PBE0@PBE calculations in GPAW, one candidate at a time, are used to find which of 11 films with (001) faces reaches an ionisation energy of 4.67 eV within 0.20 eV. Before these calculations, each structure was relaxed with r2SCAN. The band gap of each candidate is known from earlier calculations, as listed below.

| candidate | crystal structure | film | band gap (eV) |
|---|---|---|---|
| Ge(001) | diamond | 7.1 Å, H-capped | 3.06 |
| KHgS(001) | C2/m | 7.1 Å | 2.45 |
| AgCl(001) | rock salt | 5.5 Å | 3.62 |
| NaIO4(001) | I4_1/a | 14.7 Å | 5.01 |
| BaCl2(001) | Pnma | 18.7 Å | 7.12 |
| BaBr2(001) | Pnma | 9.9 Å | 6.43 |
| ZnSi2SnO6(001) | C2/c | 5.1 Å | 5.97 |
| LiH(001) | rock salt | 10.1 Å | 3.90 |
| SnO2(001) | P4_2/mnm | 6.4 Å | 3.17 |
| YNbO4(001) | P2/c | 7.9 Å | 6.35 |
| MgO(001) | rock salt | 6.3 Å | 5.77 |

Earlier results for films with (001) faces show that a larger band gap mostly goes with a higher ionisation energy, which guides the choice.

1. First, YNbO4(001) is calculated: 8.76 eV.
2. To lower the result, the next candidate has a smaller band gap: Ge(001) at 3.06 eV, yielding 5.67 eV.
3. Too high. A smaller band gap is needed, so KHgS(001) (band gap 2.45 eV) is calculated, giving 3.89 eV.

The search ends without a match. The results so far and the guiding rule place the wanted band gap between 2.45 eV and 3.06 eV, but no untried candidate falls in this interval. The closest result is that of KHgS(001), at 3.89 eV.